Which biaxial strain in the (0001) plane gives CaMg2Sb2 (P-3m1) the wanted mean nearest-neighbour distance

To find the biaxial strain in the (0001) plane at which the mean nearest-neighbour distance of CaMg2Sb2 (P-3m1) is 2.9513 Å, within 0.0020 Å, I ran a series of calculations with PBEsol in SIESTA 5.4.2. The settings open to us are 0, +1, +2 and +3 %, and no other values can be run.

The first setting was +2 %, with a result of 2.9713 Å. The value so far was too high, and since stretching a crystal usually moves its atoms apart, the next setting had to lie on the side that corrects this. I chose +1 %, which gave 2.9518 Å. Since this lies within the tolerance, the search was complete after two runs.